**Tuning the lattice parameter a of Mg2ZnSnO4 (I4mm) by pressure**

Task: find the pressure at which Mg2ZnSnO4 (I4mm) has a lattice parameter a of 3.0732 Å ± 0.0030 Å, using PET-OMat-S+D3(BJ) in UPET 0.3.1. You can run the calculation at 0, 2, 4 and 6 GPa, but at no other setting.

A first calculation at 0 GPa yields 3.0938 Å. The current result is too high. Because pressure usually shortens the lattice parameters, the step goes to 4 GPa. It gives 3.0577 Å.

A straight line through the last two results points to roughly 2.3 GPa. We take 2 GPa, the nearest setting available, and get 3.0749 Å. The result is close enough to 3.0732 Å, and the search ends here.